# Picking one of the films with (11-20) faces that contain molybdenum by its work function

We have 13 films with (11-20) faces that contain molybdenum. We want one with a work function of 4.45 eV, give or take 0.05 eV. Each candidate is calculated separately with PBE in Quantum ESPRESSO. For each candidate, the mean nearest-neighbour distance has been calculated before. These values are collected below.

| candidate | crystal structure | film | mean nearest-neighbour distance (Å) |
|---|---|---|---|
| WMoN2(11-20) | P6_3/mmc | 7.2 Å | 2.11 |
| WMo2N3(11-20) | – | 9 Å, W at the surface | 2.12 |
| RuMoN2(11-20) | P6_3/mmc | 5.8 Å | 2.03 |
| WMo2(11-20) | P-3m1 | 9.0 Å | 2.67 |
| HfMoN2(11-20) | P-6m2 | 7.3 Å | 2.05 |
| TiMoC(11-20) | P3m1 | 7.5 Å | 2.06 |
| MoP(11-20) | WC type | 9.7 Å | 2.43 |
| Mo5Si2C3(11-20) | – | 7 Å, Si at the surface | 2.25 |
| TaMoCN(11-20) | P3m1 | 5.9 Å | 2.07 |
| Nb2MoCN2(11-20) | P-6m2 | 8.9 Å | 2.13 |
| W6Mo(11-20) | R-3 | 6.0 Å | 2.61 |
| Rh2Mo(11-20) | – | 8 Å, Mo at the surface | 2.60 |
| MoN(11-20) | P6_3/mmc | 7.2 Å | 2.10 |

Here is a useful pattern from earlier results. Among films with (11-20) faces that contain molybdenum, the work function is mostly larger when the mean nearest-neighbour distance is larger. This guides the search.

The search starts at TaMoCN(11-20). There the work function is 3.84 eV.

This falls short of the target. Next we look for a larger mean nearest-neighbour distance. We take MoP(11-20), whose mean nearest-neighbour distance is 2.43 Å. It yields 4.56 eV.

The target is lower than this. We move to a crystal with a smaller mean nearest-neighbour distance. That is Mo5Si2C3(11-20), at 2.25 Å. The result is 4.74 eV.

Here the rule of thumb fails. Mo5Si2C3(11-20) moved us away from the target. The mean nearest-neighbour distance does not explain everything. We continue. Since the value is too high, the next candidate should have a smaller mean nearest-neighbour distance. We chose WMoN2(11-20), with 2.11 Å, and found 4.44 eV.

This is the crystal we were looking for. The search stops here.